# Screening crystals that contain oxygen by mean nearest-neighbour distance

Among 12 crystals that contain oxygen, which one reaches a mean nearest-neighbour distance of 2.1849 Å, within 0.0200 Å? Calculations with PBEsol in Quantum ESPRESSO 7.5 go through them one at a time.

The mean atomic mass of each candidate is already known and is listed below.

| candidate | structure | mean atomic mass (u) |
|---|---|---|
| Al2O3 | P3_121 | 20 |
| SrCaTiMnO6 | Pmmm | 33 |
| ZnCdO2 | R3m | 52 |
| HfTiO | P2/c | 81 |
| Sn4SeSO6 | R3m | 57 |
| AgSbO3 | R-3 | 56 |
| FeHO2 | Pmn2_1 | 22 |
| TiWO4 | Pnc2 | 49 |
| Na3S2O | P3 | 25 |
| LaYTi2O6 | Fm-3m | 42 |
| Ba2CaB2O6 | C2/m | 39 |
| CaCu2O2 | I4_1/amd | 40 |

For crystals that contain oxygen, earlier data suggest the mean atomic mass and the mean nearest-neighbour distance mostly rise together: a higher mean atomic mass usually means a larger mean nearest-neighbour distance. This steers the search.

The search opens with SrCaTiMnO6, and the result is 2.0422 Å. The result is below the target. Moving to a higher mean atomic mass, we try LaYTi2O6 (42 u), which gives 2.0978 Å. The last two results, taken on a straight line, suggest a mean atomic mass of roughly 56 u. Nearest to that among the rest is AgSbO3 (56 u), giving 2.0780 Å. The value for AgSbO3 drifted away from the target despite its mean atomic mass. So mean atomic mass is not all that matters, and the search carries on. Since the value falls short, we turn to Sn4SeSO6, with a higher mean atomic mass of 57 u. The result is 2.1925 Å. This is the crystal we were looking for, found after four runs.